# Searching among crystals of four elements for a crystal with a chosen minimum direct gap

Among 13 crystals of four elements, one with a minimum direct gap of 1.204 eV within 0.200 eV is sought. The calculations use GLLB-SC in GPAW 26.7.0, one candidate at a time. These results rest on structures relaxed earlier with PBE.

Below, each candidate is listed with its known mean atomic mass.

```
candidate,mean atomic mass (u)
Na3TaNb2O9 (P-3m1),39
Al3Ga3AsP5 (P1),43
Mg2Cd2TeSe3 (Cm),80
Zr2TiPb3O9 (Cm),66
ZrHfGe2O8 (I-4),45
Cd8Te3Se4S (P3m1),102
MgZn2CdO4 (Pm),41
Ga7InAs7P (Cm),72
ZnGeAsP (I2_12_12_1),61
ZrHf2GeO8 (Cm),54
MgHg3Ge2Se8 (C2),100
ZnBeCdS3 (P3m1),47
Y2GaInN4 (P-42m),52
```

Guiding the choice is a rule from earlier results for crystals of four elements: as mean atomic mass rises, minimum direct gap mostly falls.

A first calculation on Y2GaInN4 yields 1.633 eV. Since the result is above the target, ZrHf2GeO8 is chosen next for its higher mean atomic mass of 54 u. Its result is 4.985 eV. The result for ZrHf2GeO8 moved away from the target, against the rule of thumb, so mean atomic mass is not all that counts. The search goes on. Since the result is above the target, MgHg3Ge2Se8 is chosen next for its higher mean atomic mass of 100 u. Its result is 1.180 eV. The search is complete after three runs, since this crystal meets the target.